I looked for one of 10 crystals that contain nitrogen with an effective hole mass of 0.659 mₑ within 0.010 mₑ, calculating the candidates one by one with r2SCAN+SOC in the unnamed code.

Earlier calculations already give us the minimum direct gap for every candidate, listed here:

```
candidate         minimum direct gap (eV)
Sc3In2N5 (Immm)                     1.476
Sc3Ga5N8 (P3m1)                     2.479
InBN2 (R3m)                         1.164
MgWN2 (P6_3/mmc)                    1.684
ZnWN2 (P6_3/mmc)                    1.768
Ga5In3N8 (P3m1)                     0.741
GaN (wurtzite)                      2.349
AlN (wurtzite)                      4.879
BN (wurtzite)                       8.995
ScIn2BN4 (P3m1)                     0.949
```

For crystals that contain nitrogen, previous results suggest that where the minimum direct gap is larger, the effective hole mass is mostly larger too. I let that guide the search.

1. The search began with Sc3Ga5N8, giving 0.696 mₑ.
2. Being above the target, this pointed towards a smaller minimum direct gap, so I took ZnWN2 next, with a minimum direct gap of 1.768 eV, and got 0.666 mₑ.

This crystal fits the target, so no further candidates needed checking.